The exercise asked at which biaxial strain in the (001) plane the volume per atom of Zn3TeS2 (I-4m2) reached 22.05 Å³, within 0.05 Å³. Calculations with PBE in the unnamed plane-wave code were used to answer it. Only -4.5, -3, -1.5 and 0 % were open to calculation, so the answer had to be chosen from among these values.

We began at 0 % and obtained 23.04 Å³. Given a value that was too high, and given that stretching a crystal usually gives it more volume, the search moved to -1.5 %. The calculation returned 22.74 Å³.

The linear estimate from the last two runs was about -4.9 %. The closest setting available was -4.5 %, and it gave 22.07 Å³. The result was close enough to 22.05 Å³, within the tolerance, and the search stopped here.

The table below lists every run described above, in the order in which it was carried out.

| strain (%) | volume per atom (Å³) |
|---|---|
| 0 | 23.04 |
| -1.5 | 22.74 |
| -4.5 | 22.07 |